Task: find the strain along [001] under uniaxial stress at which the density of states near the Fermi level of ScVSi2 (Pmc2_1) reaches 0.47 states/eV per atom, within 0.01 states/eV per atom. Calculations with PBE in SIESTA answer this. The answer must come from runs at 0, +1.5, +3 and +4.5 %, since these are the only settings that can be computed.

The first run, at 0 %, gives 0.38 states/eV per atom. The opening run at the end of the available range fell short of the target. With one side excluded, +3 % is tried next. It gives 0.43 states/eV per atom. A straight-line estimate gives about +5.4 %. The nearest setting, +4.5 %, yields 0.47 states/eV per atom. The target is met within the tolerance, which ends the search.